### Finding the strain along [110] under uniaxial stress that gives AlPO4 (I-4) a set maximum zone-centre phonon frequency without LO shift

The strain along [110] under uniaxial stress is sought at which the maximum zone-centre phonon frequency without LO shift of AlPO4 (I-4) comes to 1081.24 cm⁻¹ (tolerance 0.50 cm⁻¹). Method: MACE-MPA-0 in MACE. Only the settings -1.2, 0, +1.2 and +2.4 % are available for runs.

The first run, at +1.2 %, gives 1087.47 cm⁻¹. The value exceeds the target. A second run at −1.2 %, to find the direction, gives 1081.21 cm⁻¹.

This matches 1081.24 cm⁻¹ within the tolerance. The search ends after two runs. Between the runs, an interpolation puts exactly 1081.24 cm⁻¹ at about −1.19 %.